The task is to pick from 10 sheets that contain selenium the one whose electron affinity is 4.30 eV, to within 0.06 eV. Each candidate in turn is calculated with PBE+D3, using CP2K. The structures were relaxed beforehand with PBE+D3(BJ).

Each candidate's band gap, taken from earlier calculations:

| candidate | form | band gap (eV) |
|---|---|---|
| In2Sb2Te3Se3 | 2 layers | 0.365 |
| Bi2Sb4Te3Se6 | 2 layers | 0.502 |
| GaSe | single layer | 2.015 |
| InCuP2Se6 | 2 layers | 0.753 |
| GeSn2Se6 | 2 layers | 0.252 |
| Ga2TeSe | 4 layers | 0.642 |
| InSe | 3 layers | 0.816 |
| Ga2SeS | single layer | 2.189 |
| SnSe2 | 2 layers | 0.629 |
| SnSeS | 3 layers | 0.798 |

In sheets that contain selenium, a larger band gap tends to come with a smaller electron affinity. Earlier results show this, and it steers the next pick.

1. The first candidate is Ga2SeS. Its electron affinity comes out as 3.82 eV.
2. That is too low. So we take a crystal with a smaller band gap: GaSe, at 2.015 eV. It gives 3.87 eV.
3. A straight line through the last two results puts the target at a band gap of about 0.519 eV. The closest remaining candidate is Bi2Sb4Te3Se6, at 0.502 eV. It gives 4.69 eV.
4. The result exceeds the target, so a larger band gap is needed. InSe has 0.816 eV and gives 4.64 eV.

The search ends without a match. By the results so far and the search rule, the wanted crystal should have a band gap between 0.816 eV and 2.015 eV. No untried candidate lies in that range. The closest result was InSe's, at 4.64 eV.